One candidate at a time, PBEsol+D3(BJ) runs in SIESTA 5.4.2 look for a crystal among 12 crystals that contain tellurium with a density of 5.51 g/cm³, within 0.10 g/cm³.

Already known for all candidates is the mean atomic mass:

| candidate | structure | mean atomic mass (u) |
|---|---|---|
| Ca2TeSe | P4/mmm | 71.7 |
| GaCuTeS | R3m | 73.2 |
| Cd2TeSe | P-4m2 | 107.8 |
| Zn2HgTe2Se | P3m1 | 110.9 |
| MgCdTe2 | P3m1 | 98.0 |
| Sb2Te3 | R-3m | 125.3 |
| Bi2Te2S | R-3m | 141.0 |
| In4TeSe2S | Pm | 97.1 |
| Bi4AsTe3SeBr | Cm | 145.3 |
| Sb2TeSe2 | R3m | 105.8 |
| Zn4Te3Se | P-43m | 90.4 |
| Cd2TeSe | Pmn2_1 | 107.8 |

Since a higher mean atomic mass has mostly meant a higher density for crystals that contain tellurium in earlier results, the next candidate is picked by its mean atomic mass.

Starting with Zn2HgTe2Se, the calculated density is 6.65 g/cm³. To come down, the next choice is Zn4Te3Se, whose mean atomic mass of 90.4 u is lower. It gives 5.67 g/cm³. This is too high. The next candidate should have a lower mean atomic mass. GaCuTeS, at 73.2 u, gives 5.55 g/cm³. This is the crystal that was wanted, and the search ends.